Our task is to locate the share of Al replaced by Ga that brings the density of TiAl3O6 (R3) to 5.3 g/cm³, within 0.1 g/cm³, by means of PBEsol calculations in VASP. Only the settings 0, 33.3, 66.7 and 100 % may be used for runs. Intermediate values are not accessible.

We begin at 33.3 %, which yields 4.7 g/cm³.
This value is too low. One run alone cannot show which way to go, so we next calculate at 0 %, with the result 4.1 g/cm³.
Drawing a straight line through the two most recent points, we expect the target at roughly 67 %. The closest setting we can use is 66.7 %. It gives 5.3 g/cm³.
The result is within the tolerance, so the target of 5.3 g/cm³ is met and no further runs are needed.